The question here is which biaxial strain in the (001) plane brings the band gap of ZrHf3O8 (P-42m) to 5.03 eV, within 0.01 eV. We answer it with r2SCAN calculations in VASP. Results can be obtained for -2.25, -1.5, -0.75 and 0 % and nothing in between.

We start at 0 % and get 5.00 eV. The opening run sat at one end of the range of settings, and its value was too low. With only one direction left to explore, we move to -1.5 %, which produces 5.11 eV. A linear estimate from the last two runs points to about -0.41 %. The nearest setting we can use is -0.75 %, and it gives 5.05 eV. No setting hits the target. The target of 5.03 eV lies between the results for -0.75 % and 0 %, two neighbouring settings, yet neither comes within the tolerance. The closest is -0.75 %, at 5.05 eV. A straight line between the two results would reach the target at about -0.45 %.